# Finding the share of Ga replaced by Al that gives Ga3InSb2AsP (Cm) the wanted band gap

Let's find which share of Ga replaced by Al brings the band gap of Ga3InSb2AsP (Cm) to 0.45 eV, within 0.04 eV. The calculations use PBEsol in VASP 6.6.1. Runs exist for 0, 33.3, 66.7 and 100 %. Those are the only settings we can pick from.

The first run, at 0 %, gives 0.00 eV. So the opening run was at the edge of the range, and it gave too low a value. There is no room to go further out, which means every remaining candidate is on one side. We take 66.7 % next and get 0.55 eV. The runs at 0 % and 66.7 % lie on either side of the target. A setting in between, 33.3 %, gives 0.37 eV. The search stops with no setting found. The two neighbours 33.3 % and 66.7 % bracket the target, 0.45 eV, but both results are outside the tolerance. We report 33.3 % as the closest, at 0.37 eV, and note that a straight line between the two results reaches the target at about 48 %.